This section identifies which of 8 crystals of two elements reaches a band gap of 2.81 eV to within 0.10 eV. Each candidate is calculated in turn with G0W0@PBEsol in VASP. The geometries entering these calculations had been relaxed with r2SCAN+D3(BJ). The table below gives the known mean atomic mass for every candidate.

<table>
<tr><th>candidate</th><th>mean atomic mass (u)</th></tr>
<tr><td>RuO4 (C2/c)</td><td>33.01</td></tr>
<tr><td>AuCl3 (P2_1/c)</td><td>75.83</td></tr>
<tr><td>SiS2 (CdI2 type)</td><td>30.74</td></tr>
<tr><td>ZrCl4 (P2/c)</td><td>46.60</td></tr>
<tr><td>BrF3 (Cmc2_1)</td><td>34.22</td></tr>
<tr><td>HfS2 (CdI2 type)</td><td>80.87</td></tr>
<tr><td>GaSe (R3m)</td><td>74.35</td></tr>
<tr><td>HfSe2 (CdI2 type)</td><td>112.14</td></tr>
</table>

Earlier results for crystals of two elements show that those with a higher mean atomic mass mostly have a smaller band gap. This guides the choice of candidates.

The calculation begins with BrF3 and yields 5.37 eV. This is above the target, so a crystal with a higher mean atomic mass is next: AuCl3, with 75.83 u. It gives 2.81 eV. With a result matching 2.81 eV, this crystal is the one sought, identified after two runs.